**Search for the pressure that gives SiGeSn2 (R3m) the wanted lattice parameter c**

The aim is to find the pressure at which SiGeSn2 (R3m) has a lattice parameter c of 20.816 Å (within 0.009 Å), using PBEsol calculations carried out with VASP. Only the settings 0, 0.5, 1 and 1.5 GPa were accessible in the calculations.

At 0 GPa, the initial value is 20.937 Å.
The value obtained so far is too high. Since pressure usually shortens the lattice parameters, the next run uses 1 GPa, which gives 20.819 Å.
The result meets the target of 20.816 Å within the tolerance, which ends the search.